Search over strain along [0001] under uniaxial stress for a target minimum direct gap of CdTe (wurtzite)

This search looked for the strain along [0001] under uniaxial stress that brought the minimum direct gap of CdTe (wurtzite) to 0.702 eV, within 0.004 eV, using PBEsol calculations in VASP. No runs were possible at settings other than -1, -0.5, 0, +0.5 and +1 %.

The search began at 0 %, which gave 0.684 eV. The value was below the target. With only one run the direction was unknown, so a second run followed at -0.5 %, giving 0.703 eV.

That value was close enough to 0.702 eV, and the search stopped there, having taken two runs. Interpolating between the runs put exactly 0.702 eV at about -0.474 %.